## Results of the density search over crystals that contain palladium

To find which of 11 crystals that contain palladium reaches a density of 8.210 g/cm³ (within 0.100 g/cm³), I calculated candidates one after the other using r2SCAN in the unnamed plane-wave code.

The table gives the mean atomic mass, known beforehand, for each candidate.

| candidate | structure | mean atomic mass (u) |
|---|---|---|
| CuPd3Sn2Bi2 | Pmm2 | 129.77 |
| Cu4PdSn | F-43m | 79.89 |
| Pd2Si3Ge | F222 | 61.62 |
| NiPdB | P4/nbm | 58.64 |
| PdPtSiGe | Pmn2_1 | 100.55 |
| Ni2Pd2Ir4Si5Ge3 | Pm | 91.09 |
| Hf4PdPt3Ge4 | P-43m | 141.34 |
| NiPdO2 | R-3m | 49.28 |
| NaPdPb | Fmmm | 112.20 |
| HfPdSi2 | Pmc2_1 | 85.27 |
| KEuCu5Pd5 | Cmm2 | 86.74 |

The guide here was a trend from earlier results for crystals that contain palladium, in which a higher mean atomic mass mostly comes with a higher density.

I started with Ni2Pd2Ir4Si5Ge3, which gave 10.546 g/cm³. To bring the value down, I chose NiPdO2, with a lower mean atomic mass of 49.28 u, and it gave 7.746 g/cm³. The last two results, joined by a straight line, point to a mean atomic mass of about 56.21 u. Among those left, NiPdB is closest with 58.64 u. Its result was 9.518 g/cm³. The search has come to an end without a match. Going by the results so far and the rule that guided the search, the crystal we want should have a mean atomic mass between 49.28 u and 58.64 u, but none of the untried candidates falls in that range. The closest I got was NiPdO2, at 7.746 g/cm³.